### Setting the shortest interatomic distance of Mo (bcc) by adjustment of isotropic strain

This memo describes a search for the isotropic strain at which Mo (bcc) has a shortest interatomic distance of 2.74 Å, with a tolerance of 0.01 Å. The calculations use PBE in the unnamed plane-wave code. Calculations are available only at the following settings: -5.27, -2.85, 0 and +1.28 %.

A first calculation at +1.28 % yields 2.77 Å. At this stage the result is too high. It is known that stretching the lattice lengthens the bonds. The search therefore moves to -2.85 %, where the value is 2.66 Å. A straight line through the last two runs reaches the target at about +0.2 %. The nearest available setting is 0 %, which gives 2.74 Å. This meets the tolerance, and the search is complete after three runs.

The following table records all runs described above, in chronological order.

```
strain (%)	shortest distance (Å)
1.28	2.77
-2.85	2.66
0	2.74
```